Here is a search problem. Which of these 14 crystals that contain aluminium has an elastic constant C11 of 424.69 GPa to within 20.00 GPa? We answer it with UPET at the PET-OMAD-S+D3(BJ) level, one candidate after another.

The table below lists the mean nearest-neighbour distance of each candidate, known from earlier calculations.

| candidate | structure | mean nearest-neighbour distance (Å) |
|---|---|---|
| Y2Al3GaN6 | P3m1 | 2.131 |
| Al2SbAs | P3m1 | 2.505 |
| AlSb | wurtzite | 2.632 |
| Al2SeS | R3m | 2.367 |
| AlIn2As3 | P3m1 | 2.518 |
| Al4In3As4P3 | R3m | 2.457 |
| AlGaInN3 | P3m1 | 1.940 |
| ScAl2InN4 | P-42m | 1.956 |
| YAl4N5 | I4/m | 1.971 |
| ScAl2GaN4 | R-3m | 2.065 |
| AlIn2P3 | P3m1 | 2.429 |
| Y2Al5InN8 | R-3m | 2.119 |
| ScAl2GaN4 | R3m | 2.068 |
| AlIn2Sb3 | P3m1 | 2.708 |

Earlier results for crystals that contain aluminium show that those with a larger mean nearest-neighbour distance mostly have a lower elastic constant C11. We use this to guide the choice. First up is YAl4N5, with a result of 483.68 GPa. Too high a result points to a larger mean nearest-neighbour distance, and ScAl2GaN4 (R-3m), at 2.065 Å, is calculated next, yielding 499.73 GPa. Contrary to what we expected, ScAl2GaN4 (R-3m) is further from the target. Clearly, more than the mean nearest-neighbour distance matters. Since the result exceeds the target, the next candidate has a larger mean nearest-neighbour distance. This is Y2Al3GaN6 (2.131 Å), which gives 412.09 GPa. This crystal fits the target, and the search is done.